We are given 12 single layers and wish to find one whose in-plane Young's modulus lies within 3 N/m of 43 N/m. The in-plane Young's modulus is computed for a single candidate at a time, with PBEsol in CP2K.

The table below gives the mean nearest-neighbour distance of each candidate, taken from earlier calculations.

```
candidate	mean nearest-neighbour distance (Å)
ReSeS	2.436
WSe2	2.535
ZrSeS	2.601
InTe	2.827
BN	1.451
GeSb2S4	2.662
GeBi2S4	2.715
ZrSe2	2.685
BP	1.851
BAs	1.955
BSb	2.156
MoTeS	2.527
```

Earlier results for single layers show that those with a larger mean nearest-neighbour distance mostly have a lower in-plane Young's modulus. We use this to guide the choice.

The first candidate is BP, whose in-plane Young's modulus comes out at 136 N/m.

Too high, so a larger mean nearest-neighbour distance is wanted. We take WSe2 (2.535 Å), which yields 125 N/m.

Since the value is too high, we choose InTe, with a larger mean nearest-neighbour distance of 2.827 Å, and obtain 43 N/m.

This is the crystal we were looking for, so the search ends here.